The aim here is to find, among 11 crystals of space group P-43m, one with an elastic constant C11 of 74.34 GPa to within 4.00 GPa. Each candidate gets its own PBE calculation in the unnamed code, one after the other.

Here is the formation energy of every candidate, as found in earlier calculations.

```
candidate	formation energy (eV/atom)
GeSn4C3	0.790
Zn3Sb2P4	0.170
Mg3ZnSe4	-1.108
SiGe4Sn3	0.058
ZnHg3Se4	-0.326
Y3ZnTlP4	-0.826
Ag4SO	-0.091
Na3CuI4	-1.035
Ge3As4	0.003
ZnBe3Se4	-0.748
Na3CuBr4	-1.254
```

In earlier results for crystals of space group P-43m, those with a higher formation energy have tended to show a higher elastic constant C11, and we use that to choose the next candidate.

Our first calculation, for ZnHg3Se4, gives 57.72 GPa. That is too low, so we moved to a crystal with a higher formation energy: Ag4SO, at −0.091 eV/atom. It gives 58.58 GPa. Since we fell short, the next candidate is Zn3Sb2P4, whose formation energy is higher at 0.170 eV/atom. It comes out at 74.64 GPa. So this is the crystal we were looking for, and the search ends after three runs.